The goal is to find, among 12 films with (0001) faces, one with a surface energy of 2.50 J/m² to within 0.09 J/m². We compute the surface energy candidate by candidate, using PET-MAD-S 1.6+D3(BJ) in UPET 0.3.1.

From earlier calculations we already know the mean nearest-neighbour distance of each candidate:

| candidate | crystal structure | film | mean nearest-neighbour distance (Å) |
|---|---|---|---|
| B6P(0001) | R-3m | 7.9 Å | 1.7222 |
| Al2O3(0001) | R-3c | 4.3 Å | 1.7336 |
| In2S3(0001) | R-3c | 11.6 Å | 2.5529 |
| Rh2O3(0001) | R-3c | 4.6 Å | 1.9170 |
| Si3N4(0001) | P6_3/m | 5.8 Å | 1.6531 |
| Sc2O3(0001) | P-3m1 | 5.5 Å | 2.1128 |
| WSi2(0001) | P6_222 | 6.6 Å | 2.5469 |
| AlGaO3(0001) | R-3 | 13.3 Å | 1.8540 |
| MoSn2(0001) | P6_222 | 9.9 Å | 2.7978 |
| LuF3(0001) | P-3c1 | 6.8 Å | 2.2338 |
| Ga2O3(0001) | R-3c | 11.2 Å | 1.8779 |
| Ge3N4(0001) | P6_3/m | 7.7 Å | 1.7870 |

We can lean on earlier results here. For films with (0001) faces, a larger mean nearest-neighbour distance mostly comes with a lower surface energy.

Our first calculation is for Sc2O3(0001), which comes to 0.88 J/m².

Below the target. Next is B6P(0001), whose mean nearest-neighbour distance is smaller at 1.7222 Å, giving 3.39 J/m².

Taking a straight line through the last two results, the target lands at a mean nearest-neighbour distance near 1.8607 Å, so we try AlGaO3(0001), at 1.8540 Å, and get 1.46 J/m².

A straight line through the last two results puts the target at a mean nearest-neighbour distance of about 1.7830 Å. Of the candidates left, Ge3N4(0001) is nearest, at 1.7870 Å, and gives 2.46 J/m².

So this is the crystal we were looking for.